# Which of the crystals of space group P6_3mc that contain sulfur has the desired maximum zone-centre phonon frequency without LO shift

Among 8 crystals of space group P6_3mc that contain sulfur, the task is to identify a crystal whose maximum zone-centre phonon frequency without LO shift equals 281.64 cm⁻¹ within 3.00 cm⁻¹. Each candidate in turn is calculated with PBE in VASP. The table below lists the candidates together with their mean atomic mass, which is already known.

\begin{tabular}{lr}
\hline
candidate & mean atomic mass (u) \\
\hline
SrSnS3 & 61 \\
CdHSCl & 45 \\
CdS & 72 \\
ZnS & 49 \\
HgS & 116 \\
Hg2SeS & 128 \\
Zn2SeS & 60 \\
Cd2SeS & 84 \\
\hline
\end{tabular}

Earlier results for crystals of space group P6_3mc that contain sulfur indicate that a higher mean atomic mass mostly goes together with a lower maximum zone-centre phonon frequency without LO shift. The choice of candidates was based on this. Starting with CdHSCl, the calculated maximum zone-centre phonon frequency without LO shift is 2596.55 cm⁻¹. As this is above the target, the next candidate is Hg2SeS, whose mean atomic mass of 128 u is higher. Its calculation yields 237.81 cm⁻¹. Since the result lies below the target, the next candidate should have a lower mean atomic mass. This is Cd2SeS, with 84 u, and its calculation gives 274.33 cm⁻¹. The last two results define a straight line that reaches the target at a mean atomic mass of about 75 u. Of the candidates not yet calculated, CdS (72 u) is closest, and its result is 281.37 cm⁻¹. With this result the search is complete: this crystal is the one that was looked for, and it took four runs to find it.